Reaching a set band gap in SrCaH4 (Pmn2_1) by changing the thickness of a film with (100) faces

For SrCaH4 (Pmn2_1), which thickness of a film with (100) faces brings the band gap to 4.88 eV, within 0.02 eV? We calculate it with PBE0@PBE, using GPAW. We used structures already relaxed with PBE and did not relax them again. Any run has to use one of 3.7, 5.6, 7.5 and 9.3 Å. Settings in between are not available.

The first run, at 3.7 Å, gives 5.31 eV.

The first run used an end of the available range and gave a value above the target. Only settings on one side remain, so 5.6 Å is run next. It gives 4.89 eV.

That is within the tolerance, so the search stops here.